Looking for the right density of states near the Fermi level among crystals that contain ruthenium

Which of 12 crystals that contain ruthenium has a density of states near the Fermi level of 1.5 states/eV per atom, within 0.1 states/eV per atom? We calculate the density of states near the Fermi level with PBEsol+SOC in VASP, one candidate at a time. The structures used here come from an earlier relaxation with r2SCAN.

Before starting, here is the mean atomic mass of every candidate:

```
candidate          structure  mean atomic mass (u)
Ru2SiGe3                P3m1                 74.69
Pd3Ru             Cu3Au type                105.08
Ba2TiRuO6             P4/mmm                 51.96
BaRuO3      cubic perovskite                 57.28
Ca2LiRuO6               I4/m                 28.42
MnRu                    Imma                 78.00
Ru2Mo                 I4/mmm                 99.36
Ru3Ge               P6_3/mmc                 93.96
Ni2Ru2SiGe              P4mm                 70.04
Ti3Ru4                I4/mmm                 78.27
Fe2RuSn                F-43m                 82.87
Ni3Ru             Cu3Au type                 69.29
```

Among crystals that contain ruthenium, earlier results show the density of states near the Fermi level mostly rising with the mean atomic mass: a higher mean atomic mass usually means a higher density of states near the Fermi level. This guides the search.

We start with Ba2TiRuO6. Its density of states near the Fermi level is 0.4 states/eV per atom.

The result is below the target. We therefore pick a crystal with a higher mean atomic mass, Pd3Ru (105.08 u), and get 1.6 states/eV per atom.

This is within the tolerance, so this crystal is the one we were looking for.